### Identifying a crystal with a specified mean nearest-neighbour distance among crystals of space group Cm

Among 16 crystals of space group Cm, we searched for one with a mean nearest-neighbour distance of 2.72 Å to within 0.03 Å. Each candidate was calculated in turn with r2SCAN as implemented in VASP.

The candidates and their known mean atomic mass are listed below.

```
candidate       mean atomic mass (u)
Al8In2SbAs4P5                     51
Sc2AlGaSe6                        66
VMo2Si5Ge                         51
ZnCdHg4Te3Se3                    133
Y3Sc3AlN7                         38
HfTi2NbO8                         41
SiGe4Sn5                          91
TaW3Mo2                          154
NbW3Si7Ge                         76
Y3Sc2InN6                         46
TaV2N3                            54
Ag2HgSiTeSe2O                     93
YSc3AlN5                          32
Mg2Zn3Cd2HgTe8                   106
WMoSi2Ge2                         80
Zn4SeS3                           55
```

Earlier results for crystals of space group Cm show that those with a higher mean atomic mass mostly have a larger mean nearest-neighbour distance. This trend guides the choice of candidates.

Zn4SeS3 was calculated first and gave a mean nearest-neighbour distance of 2.34 Å. With the result below the target, we turned to Ag2HgSiTeSe2O, whose mean atomic mass of 93 u is higher. It yielded 2.21 Å. Ag2HgSiTeSe2O did not follow the rule of thumb, since its result lay further from the target. The mean atomic mass is thus only a partial guide. To raise the result, the next candidate needed a higher mean atomic mass. TaW3Mo2, with 154 u, gave 2.74 Å. It is therefore the crystal that was looked for. The search required three runs.